Here we search for the biaxial strain in the (001) plane that gives BaTiO3 (Amm2) an effective electron mass of 0.76 mₑ, within 0.01 mₑ, using PBEsol in VASP 6.6.1. Keep in mind that runs can be done at -2.4, -1.2, 0 and +1.2 % and nowhere in between.

We start at 0 % and get 0.70 mₑ. Too low. To learn which way to move, we run a second time at −1.2 % and get 0.66 mₑ.

Draw a straight line through the last two results: it hits the target near +1.8 %. The nearest setting we can use is +1.2 %, and it gives 0.76 mₑ. This is within the tolerance, so the search stops here.